We have 13 crystals that contain oxygen and want one with a minimum direct gap of 4.24 eV, give or take 0.10 eV. Each candidate gets its own BLYP calculation in SIESTA. Earlier calculations already give the formation energy of each candidate, listed below.

| candidate | structure | formation energy (eV/atom) |
|---|---|---|
| MgTi2O5 | Pmmn | -3.13 |
| Ta2O5 | Cm | -3.00 |
| Zn5CdO6 | Cm | -1.51 |
| Ca2HfSnO6 | Amm2 | -2.79 |
| ZrHfO4 | P-4m2 | -3.65 |
| W2MoO9 | P-3m1 | -2.23 |
| Hf3SnO8 | Amm2 | -3.17 |
| GaInO3 | R-3 | -1.60 |
| SrZrO3 | I4/mcm | -3.56 |
| BaHfSi3O9 | P-6c2 | -3.14 |
| ZrGeO4 | P-4m2 | -2.34 |
| CaZrO3 | I4/mcm | -3.51 |
| Sc3BiO6 | R3 | -3.07 |

Earlier results for crystals that contain oxygen show that those with a higher formation energy mostly have a smaller minimum direct gap. This trend guides the choice of candidates. We begin with SrZrO3, which gives 3.59 eV. To raise the value, we try ZrHfO4, with a formation energy of -3.65 eV/atom, which is lower. It returns 4.21 eV. This is the crystal the search is after, found after two runs.